Finding the share of Au replaced by Ag that gave Au (fcc) a set bulk modulus

Calculations with EAM in LAMMPS were used to find the share of Au replaced by Ag that brought the bulk modulus of Au (fcc) to 135.89 GPa, within 3.00 GPa. Settings available for the runs: 0, 25, 50, 75 and 100 %. Nothing in between could be run.

Started at 100 %. Result: 104.14 GPa. The first run had used a setting at one end of the range, and its result was too low. Only settings on one side were left, so 50 % came next. It gave 137.05 GPa. This result was close enough to the target of 135.89 GPa, within the tolerance, and the search was finished. Interpolating between runs, exactly 135.89 GPa would have been reached at about 51.8 %.